Here the candidates are 15 crystals that contain indium, and the target is a density of 5.257 g/cm³ within 0.300 g/cm³. We compute it with PBEsol in VASP 6.6.1 for one crystal at a time. The mean atomic mass is already known for every candidate and is listed below.

```
candidate	structure	mean atomic mass (u)
In3Ag3SnSb	Pmm2	113.57
Al2In4As3N3	Pmm2	65.00
ScZn3InO6	R3m	41.08
In7Sb2As5	R3m	101.56
GaIn5As3N3	P3m1	75.88
InCo3BiS2	R-3m	80.67
In2Ni3Sb2	C2/m	92.75
InAg6Pb	P4/mmm	121.16
Al3GaIn2P6	Cm	47.18
InBSBr4	F-43m	68.19
In2BiSbSe2S2	Cm	97.81
AlIn2SbP2	Imm2	73.39
InCu4Au	F-43m	94.33
Ga2InSbAsP	Cm	80.32
GaIn4N5	I-4	59.90
```

Among crystals that contain indium, a higher mean atomic mass has so far mostly gone with a higher density. This guides the choice of the next candidate.

1. The first candidate is InCu4Au, and its density comes out as 11.326 g/cm³.
2. That is too high, so the next candidate has a lower mean atomic mass: ScZn3InO6, with 41.08 u. It gives 5.497 g/cm³.

So this is the crystal we were looking for.